The search concerned ZnO (wurtzite): at which thickness of a film with (10-10) faces would its minimum direct gap be 0.944 eV, within 0.020 eV? It was carried out with PBE in Quantum ESPRESSO 7.5. Calculations could be performed at 5.7, 8.5, 11.4 and 14.2 Å, and at these settings alone.

Starting at 5.7 Å, the calculation gave 1.335 eV. The first run used the extreme setting at one end of the available range, and its value was already too high. Only settings on one side of it could therefore bring the value down, and the next run used 11.4 Å, which gave 0.931 eV. This result met the target of 0.944 eV within the tolerance, which ended the search after two runs.